For Ge4Se3S (P2_1), we look for the strain along [010] under uniaxial stress that gives a band gap of 1.17 eV within 0.02 eV, using HSE06@PBE calculations in GPAW 26.7.0. A relaxation with rev-vdW-DF2 precedes these calculations and fixes the structures. Runs are possible only at -2.4, -1.2, 0, +1.2 and +2.4 %, and the search therefore stays within this set.

The first run, at 0 %, gives 1.25 eV. The result exceeds the target. We test -2.4 % to learn which way the value moves and get 1.07 eV. From a linear estimate through the last two points, the target lies at about -1.1 %. At the nearest setting, -1.2 %, we find 1.16 eV. The value falls within the tolerance. We stop the search.

The following table records each run in the sequence in which it takes place.

<table>
<tr><th>strain (%)</th><th>band gap (eV)</th></tr>
<tr><td>0</td><td>1.25</td></tr>
<tr><td>-2.4</td><td>1.07</td></tr>
<tr><td>-1.2</td><td>1.16</td></tr>
</table>